For ZrVIrSi2 (I-4m2), the biaxial strain in the (110) plane giving a strain normal to the plane of −1.829 %, within 0.200 %, was sought. The runs used PBEsol in VASP. Runs were available for -2, -1, +1 and +2 %, and only for these.

A first run was made at −2 %. It gave 2.151 %. +1 % was run next and gave −0.959 %. It lay on the side indicated by physics, since a crystal that is stretched in a plane usually gets thinner across it and the value so far had been too high.

Taking a straight line through the previous two runs, the target lay at about +1.8 %. +2 % was the nearest setting available and gave −1.876 %. The search ended here, since the result was within the tolerance.